The task was to find a crystal with a maximum atomic spin moment of 0.30 μB, within 0.07 μB, among 10 crystals that contain rhenium. Calculations used PBEsol in the unnamed plane-wave code, one crystal after another. The density of states near the Fermi level of every candidate was already known from earlier calculations. Here they are.

\begin{tabular}{lrr}
\hline
candidate & structure & DOS within 0.2 eV of the Fermi level (states/eV per atom) \\
\hline
CrReTe6 & P4/m & 0.86 \\
Sr2VReO6 & Fm-3m & 0.42 \\
Mn3In2Re3C2 & P-4m2 & 0.78 \\
Sr2MgReS6 & I4/m & 0.51 \\
CrReSe6 & P4/m & 0.63 \\
Ni2ReSn & Heusler & 1.12 \\
Mn3In2Re3C2 & Pmmm & 0.83 \\
Mn3In2Re3C2 & P4mm & 0.95 \\
SrReTeO6 & P312 & 0.43 \\
MnReGe2 & P2\_1 & 0.58 \\
\hline
\end{tabular}

Earlier results for crystals that contain rhenium showed a pattern. Those with a higher density of states near the Fermi level mostly had a larger maximum atomic spin moment. This guided the choice.

A first calculation on Mn3In2Re3C2 (P-4m2) gave a maximum atomic spin moment of 1.98 μB.

That was too high. So a crystal with a lower density of states near the Fermi level came next: Sr2VReO6, with 0.42 states/eV per atom. It gave 0.32 μB.

That was within the tolerance, so this crystal was the one sought. No more crystals were tried.